Target: a shear modulus of 67.4 GPa, within 3.0 GPa, among 12 crystals of four elements. Candidates are calculated sequentially with MACE-MPA-0+D3(BJ) in MACE. For reference, the table below lists the mean nearest-neighbour distance of every candidate, taken from earlier calculations.

```
candidate	structure	mean nearest-neighbour distance (Å)
Ti2Pt2SiGe	R3m	2.53
ZnBe3Se3S	R3m	2.20
Bi2TeSeS	Pm	2.89
Sr2LuFeO6	Fm-3m	2.11
Au2HgSiTe4	I-42m	2.63
Mg4ZrTiO8	C2/m	2.00
Al5SbAs2P2	R3m	2.41
ScAlB2N4	P-42m	1.73
ZnCd4HgS6	Pm	2.47
W2Mo2TeSe7	Pm	2.54
AlGaCu2O4	R-3m	1.89
ScNbSi2O8	I-4m2	1.71
```

The choice of candidate is guided by earlier results for crystals of four elements: in these, the mean nearest-neighbour distance and shear modulus mostly move in opposite directions, so a larger mean nearest-neighbour distance points to a lower shear modulus. First, ZnBe3Se3S is calculated, giving 44.6 GPa. As the value falls short of the target, a crystal with a smaller mean nearest-neighbour distance is chosen next. This is Mg4ZrTiO8, at 2.00 Å, and the result is 72.0 GPa. The last two results, joined by a straight line, indicate a mean nearest-neighbour distance of around 2.03 Å. The closest candidate still available is Sr2LuFeO6 (2.11 Å). Its result is 67.8 GPa. That matches the target within the tolerance, and the search stops.